The target here is a density of 5.31 g/cm³ for Sr2NiTeO6 (C2/m), accepted within 0.01 g/cm³. Runs at different values of the biaxial strain in the (001) plane are calculated with PBEsol in the unnamed plane-wave code until one meets it. Calculations are possible at -3, -2, -1 and 0 %. Settings in between these values are not covered.

At 0 %, the first calculation gives 5.24 g/cm³. So far the value is too low. It is known that stretching a crystal usually lowers its density, and this points to -1 % as the next setting. The run there returns 5.27 g/cm³. A linear estimate from the last two results places the target near -2.3 %. The next run is therefore at -2 %, the closest setting available, and it gives 5.31 g/cm³. This value matches 5.31 g/cm³ within the tolerance, which ends the search.